# Selecting point defects in crystals that contain sulfur by their change in volume per atom

Among 11 point defects in crystals that contain sulfur, we searched for one with a change in volume per atom of −5.451 % to within 0.200 %. Each candidate was calculated in turn with MACE-MPA-0 as implemented in MACE 0.3.16.

The distance to the site's neighbours of each candidate is known from earlier calculations and is listed below.

```
candidate  crystal structure                                                              defect  mean distance to neighbours (Å)
Cd2SeS                   R3m  Bi-doped, −3% biaxial strain in the (0001) plane, cell of 28 atoms                            2.814
Mg2CdSe2S             Cmc2_1                                                              25% As                            2.622
Sn4TeS7                  R3m                                          In-doped, cell of 24 atoms                            2.664
MgCo2S4               spinel                                           I-doped, cell of 28 atoms                            2.604
MgHgS2                 P-4m2                                          Al-doped, cell of 32 atoms                            2.303
CdCu2SiS4             Pmn2_1                                          Zn-doped, cell of 32 atoms                            2.410
Zn2CdSeS2               P3m1                                          Au-doped, cell of 24 atoms                            2.574
HgS              zinc blende                                          Pd-doped, cell of 32 atoms                            2.397
ZnS              zinc blende                                                             12.5% N                            2.001
ZnGa2S4                  I-4                                          Cl-doped, cell of 35 atoms                            2.577
AlAgSeS                  R3m                    7.69% Zn, +3% biaxial strain in the (0001) plane                            2.258
```

Earlier results for point defects in crystals that contain sulfur show that those with a larger distance to the site's neighbours mostly have a larger change in volume per atom. This trend guides the choice of candidates.

For the first candidate, In-doped Sn4TeS7, the change in volume per atom came out as −0.088 %. The value was too high. The next candidate, AlAgSeS with 7.69% Zn, has a smaller distance to the site's neighbours of 2.258 Å, and it gave 1.143 %. With AlAgSeS with 7.69% Zn, the result moved away from the target. This shows that the distance to the site's neighbours is not the whole story. Since the value was above the target, we chose a crystal with a smaller distance to the site's neighbours. The choice was ZnS with 12.5% N, at 2.001 Å, which gave −5.538 %. It is therefore the crystal that was looked for. The search required three runs.